# Tuning the maximum zone-centre phonon frequency without LO shift of Li2PdO2 (Immm) through the biaxial strain in the (100) plane

For Li2PdO2 (Immm), I determine with PBE calculations in the unnamed plane-wave code the biaxial strain in the (100) plane at which the maximum zone-centre phonon frequency without LO shift comes to 556.60 cm⁻¹ within 3.00 cm⁻¹. Calculations were feasible at 0, +1, +2 and +3 % and at no other setting.

I begin at 0 %, where I find 586.01 cm⁻¹. I began at an extreme of the setting range and obtained a value above the target. That left settings on one side only, and I continued with +1 %, which yielded 558.64 cm⁻¹. This matches the target of 556.60 cm⁻¹ within the tolerance, so I stopped the search after two runs.